The task is to find which of 13 crystals that contain indium has a mean nearest-neighbour distance of 2.456 Å, within 0.003 Å. The mean nearest-neighbour distance is calculated for one candidate at a time, with GFN1-xTB in tblite.

For all candidates, the mean atomic mass is known in advance. The values follow.

```
candidate      structure  mean atomic mass (u)
AlGaIn2P4             Pc                    56
Al3Ga2InAs3P3         P1                    54
Al3In2As2P3          R3m                    55
Al5InP6             Pmm2                    36
Ga3InAs3P           Amm2                    72
GaInAsP               Cm                    73
Al3InAs2P2          Pmm2                    51
Ga2In3SbN6          P3m1                    57
Al5InAs3P3            P1                    47
AlGa3In4As2P6         Pm                    64
In4SbAs2P           Pmm2                    95
GaInP2              P3m1                    62
Al2In2AsP3          Cmm2                    56
```

The candidates are crystals that contain indium. For such crystals that contain indium, earlier results link a higher mean atomic mass with a larger mean nearest-neighbour distance in most cases. The choice relies on this link.

The search starts with In4SbAs2P. The result is 2.629 Å. Too high. The next pick is GaInAsP, whose mean atomic mass is lower, at 73 u. The result is 2.460 Å. A straight line through the last two results puts the target at a mean atomic mass of about 72 u. Of the remaining candidates, Ga3InAs3P comes nearest, at 72 u. It gives 2.477 Å. For Ga3InAs3P, the value went the wrong way. The rule of thumb failed here. The mean atomic mass alone does not decide. The search continues. To bring the value down, I turned to a crystal with a lower mean atomic mass. That was AlGa3In4As2P6, at 64 u, which gave 2.477 Å. That is too high. The next candidate has a lower mean atomic mass. It is GaInP2, with a mean atomic mass of 62 u. It gives 2.455 Å. That is the crystal looked for. No further candidates are needed.